This search aims to find which of 12 crystals of space group P3m1 reaches a minimum direct gap of 5.7 eV, to within 0.2 eV. The calculations use SCAN in GPAW 26.7.0, one crystal after another. These calculations started from structures already relaxed with r2SCAN.

The mean atomic mass of all candidates is already available and is shown below.

```
candidate,mean atomic mass (u)
Al3SbAs2,58.8
HfSi3O8,32.6
MgCdSe2,73.7
Al2GaAs3,58.1
GaBN2,27.1
ScAgS2,54.2
SiSn,73.4
Zn2BeTeSe2,70.9
YGa2BN4,36.9
Cd2HgSe3,110.4
Si3CO8,18.7
Cd3SeS2,80.1
```

Past results for crystals of space group P3m1 suggest that a higher mean atomic mass mostly comes with a smaller minimum direct gap. The search leans on that tendency when picking candidates.

The calculation begins with Zn2BeTeSe2 and returns 1.8 eV. The result falls short, which calls for a crystal with a lower mean atomic mass. The choice falls on GaBN2, at 27.1 u, and the calculation gives 3.9 eV. Since the value is below the target, the search moves to a crystal with a lower mean atomic mass, namely Si3CO8 (18.7 u), which gives 5.8 eV. That falls inside the tolerance, so this is the crystal the search set out to find.